**Shear modulus of crystals of space group P2_1/m and selection of a candidate**

Among 10 crystals of space group P2_1/m, a crystal with a shear modulus of 24.07 GPa ± 3.00 GPa is sought. Candidates are calculated one after another using SevenNet at the SevenNet-l3i5 level.

The table below lists the volume per atom of the candidates, as determined in earlier calculations.

\begin{tabular}{lr}
\hline
candidate & volume per atom (Å³) \\
\hline
GeSn2N4 & 15.769 \\
NaLi2F3 & 10.066 \\
ZrGeO4 & 11.982 \\
BaCNClO & 20.268 \\
Hf2GeN4 & 14.921 \\
VCo2PdSi2 & 12.417 \\
HfVO4 & 18.759 \\
MgMnCo2Ag2 & 14.593 \\
MnCoB2 & 8.040 \\
YSc2N3 & 12.661 \\
\hline
\end{tabular}

Earlier results for crystals of space group P2_1/m show that those with a larger volume per atom mostly have a lower shear modulus. This is used to guide the choice of candidates.

1. Starting with ZrGeO4, a value of 42.94 GPa was obtained.
2. As the last result is too high, Hf2GeN4, with a larger volume per atom (14.921 Å³), was calculated next and gave 40.44 GPa.
3. Since the value was above the target, GeSn2N4 was tried next, with a larger volume per atom of 15.769 Å³. The result was 40.37 GPa.
4. To bring the value down, the search moved to a larger volume per atom: HfVO4, with 18.759 Å³, gave 24.32 GPa.

The target of 24.07 GPa is thereby met within the tolerance, and this crystal is identified as the one sought.